This search looks for the biaxial strain in the (001) plane at which the density of states near the Fermi level of Ti2W (I4/mmm) comes to 1.66 states/eV per atom, within 0.01 states/eV per atom, using optB88-vdW in CP2K. A relaxation with PBEsol precedes these calculations and supplies the crystal structures. The search is limited to the settings -1.5, -0.75, 0, +0.75 and +1.5 %.

A first run at 0 % returns 1.69 states/eV per atom.

The value lies above the target. A single run gives no direction, so we try -1.5 % next and obtain 1.64 states/eV per atom.

A straight line through the last two runs reaches the target at about -0.90 %. The nearest available setting is -0.75 %, which gives 1.66 states/eV per atom.

That is within the tolerance, which ends the search after three runs.